Goal: find the pressure at which the lattice parameter c of Al3Ga3Sb2N4 (P3m1) is 20.42 Å, give or take 0.06 Å. The calculations are done with LDA in CP2K. Only a fixed set of settings is available for runs, namely 0, 2, 4 and 8 GPa.

At 0 GPa, the first calculation gives 21.57 Å.

The value so far is too high. Since pressure usually shortens the lattice parameters, the next setting to try is 2 GPa, and it gives 21.28 Å.

A straight line through the last two runs reaches the target at about 7.9 GPa. The nearest available setting is 8 GPa, which gives 20.43 Å.

That lands within the tolerance, so we are done after three runs.